Which of the 14 crystals that contain scandium reaches a formation energy of −0.91 eV/atom, within 0.10 eV/atom? The candidates are calculated in turn with PBEsol, using GPAW 26.7.0.

The candidates and their known mean atomic mass are as follows.

```
candidate      structure  mean atomic mass (u)
LuYSc2O6              R3                  45.0
LaScTi2O6             Cm                  37.6
Sr3Sc2TiO9         P-3m1                  36.3
Ba4Y2ScInSe10         Cm                  93.1
LaY2ScO6              Cm                  45.8
ScTaGe2S6          Fm-3m                  56.4
ScTaIn2As2          F222                 100.9
Sc3SbTe5Se            Cm                  97.4
ScAl3In2N6          P3m1                  36.6
ScHf5              P-62m                 156.2
Sr3Sc2HfO9         P-3m1                  45.0
ScTaGe2O6          Fm-3m                  46.7
ScAlO3              Pnma                  24.0
ScCoO3              R-3c                  30.4
```

Since earlier results for crystals that contain scandium show that a higher mean atomic mass mostly comes with a higher formation energy, the candidates are chosen with this in mind.

1. For Sr3Sc2HfO9, taken first, the result is −3.01 eV/atom.
2. Since the value lies below the target, ScTaIn2As2 follows, with its higher mean atomic mass of 100.9 u. It yields −0.26 eV/atom.
3. From the last two results, a linear estimate places the target near a mean atomic mass of 87.7 u. Ba4Y2ScInSe10, with 93.1 u, is the nearest candidate left and gives −1.78 eV/atom.
4. This is too low, so a crystal with a higher mean atomic mass is chosen next: Sc3SbTe5Se, with a mean atomic mass of 97.4 u. It gives −0.95 eV/atom.

Since this is within the tolerance, this crystal is the one that was looked for.